## Finding the pressure that gives SrAg2Si2 (I4/mmm) a chosen mean nearest-neighbour distance

We want to know at which pressure the mean nearest-neighbour distance of SrAg2Si2 (I4/mmm) comes to 2.650 Å, allowing a deviation of 0.002 Å. Calculations with PBE in VASP 6.6.1 give the answer. Keep in mind that the settings are fixed in advance. Only 0, 1, 2, 3 and 4 GPa can be used.

We start at 0 GPa. This gives 2.663 Å. To correct a value that is too high, we use the fact that pressure usually brings the atoms closer together. This leads to 2 GPa, and the run gives 2.641 Å. From the last two runs, a linear estimate gives about 1.2 GPa. The run at 1 GPa, the nearest setting available, yields 2.651 Å. This is within the tolerance, so the search ends after three runs.